Calculations with rVV10 in the unnamed code determine the biaxial strain in the (0001) plane at which the density of GeBi2Te4 (R3m) comes to 6.851 g/cm³, within 0.020 g/cm³. The available settings are limited to -3, -1.5, 0, +1.5 and +3 %.

A first calculation at 0 % yields 6.958 g/cm³. So far the value was too high. The next setting, +1.5 %, lies on the side indicated by the fact that stretching a crystal usually lowers its density. Its result was 6.864 g/cm³. The target of 6.851 g/cm³ is met within the tolerance, and the search is complete.